# Screening films with (010) faces by ionisation energy

The task is to find which of 13 films with (010) faces comes to an ionisation energy of 6.756 eV, allowing 0.200 eV. The candidates are calculated with PBEsol in CP2K, one at a time. The crystal structures used here had been relaxed beforehand with a different method, r2SCAN.

From previous calculations, the band gap is known for all of the candidates. These values are collected in the table.

| candidate | crystal structure | film | band gap (eV) |
|---|---|---|---|
| ScTaO4(010) | P-1 | 5.1 Å | 2.9 |
| YNbO4(010) | C2/c | 10.9 Å | 3.5 |
| HfGeO4(010) | Cmmm | 13.3 Å | 1.4 |
| LiBO2(010) | P2_1/c | 8.7 Å | 5.3 |
| YScN2(010) | C2/m | 9.9 Å | 0.6 |
| Sc2HfGeO7(010) | Cm | 13.2 Å | 3.9 |
| AlGa2InP4(010) | Cm | 7.8 Å | 1.7 |
| Ge2Sb2Te5(010) | Cm | 12.0 Å | 0.5 |
| LiHC2O2(010) | P-1 | 14.1 Å | 3.0 |
| Al2In3As3P2(010) | Cm | 6.2 Å | 0.6 |
| KClO3(010) | P2_1/m | 5.6 Å | 5.6 |
| CsO(010) | Immm | 6.4 Å | 0.7 |
| KSeCN(010) | Pbcm | 6.7 Å | 3.7 |

Earlier results for films with (010) faces show that those with a larger band gap mostly also have a higher ionisation energy. This was used to guide the choice of candidates. AlGa2InP4(010) is calculated first, with a result of 5.688 eV. The value is too low. The next choice is therefore ScTaO4(010), which has a larger band gap of 2.9 eV, and its result is 3.949 eV. The result for ScTaO4(010) does not follow the rule of thumb and lies further from the target. This means that other things besides the band gap play a part, and the search goes on. Since the result is below the target, a crystal with a larger band gap is chosen next. This is KClO3(010), whose band gap is 5.6 eV, and it gives 6.879 eV. With this value inside the tolerance, this crystal is the one that was looked for.